Which of 12 crystals of three elements has a mean nearest-neighbour distance of 2.4534 Å, within 0.0300 Å? The mean nearest-neighbour distance is calculated with r2SCAN+rVV10 in the unnamed code, one candidate at a time. The table below gives the known mean atomic mass of every candidate.

| candidate | structure | mean atomic mass (u) |
|---|---|---|
| Hf3SnO8 | I-42m | 65.2 |
| SrTiO3 | I4/mcm | 36.7 |
| ZnBe6Ni | R-3m | 22.3 |
| Zn2CdO3 | Cmc2_1 | 48.5 |
| ZnCd2O3 | Cmc2_1 | 56.4 |
| InCuSe2 | I-42d | 84.1 |
| ScB2N3 | P-6m2 | 18.1 |
| ZrSi3S8 | P-3m1 | 36.0 |
| Zr3SiS8 | P-3m1 | 46.5 |
| Sn3PbTe4 | Pm-3m | 134.2 |
| TaNi2Si2 | I4/mmm | 70.9 |
| Sb4SeS | P-3m1 | 99.7 |

Among crystals of three elements, previous calculations indicate that a higher mean atomic mass usually goes with a larger mean nearest-neighbour distance. This trend informs which candidate to examine next.

Beginning with SrTiO3, the mean nearest-neighbour distance is found to be 2.0926 Å.

Too low, then. Moving to a higher mean atomic mass leads to Hf3SnO8 (65.2 u), for which the calculation returns 2.0279 Å.

Despite its mean atomic mass, Hf3SnO8 leaves the value further from the target than before. The guide is imperfect, and the search goes on from here. With the value below the target, Sb4SeS is chosen for its higher mean atomic mass of 99.7 u. Its result is 2.8388 Å.

Linear estimation gives a mean atomic mass of about 83.3 u for the target. Among the candidates left, InCuSe2 lies nearest at 84.1 u, and its result is 2.4585 Å.

That matches the target of 2.4534 Å, so this crystal is the one being looked for.